The mean nearest-neighbour distance of BAs (zinc blende) is to be brought to 2.0553 Å, within 0.0010 Å. The required biaxial strain in the (111) plane is found by runs with MS2, done in GPAW. Only the settings -1.6, -0.8, 0, +0.8 and +1.6 % are available for runs.

The search is started at +1.6 %. The result is 2.0688 Å.
+0.8 % is chosen next. The reason is that the current value is too high and stretching a crystal usually moves its atoms apart. The run at +0.8 % gives 2.0682 Å.
The target is approached but not reached. A run further on, at 0 %, gives 2.0674 Å.
Moving on in the same direction, -1.6 % is tried. It gives 2.0425 Å.
A straight line through the last two results points to about -0.78 %. The closest available setting, -0.8 %, gives 2.0548 Å.
The tolerance is met, so no further runs are needed.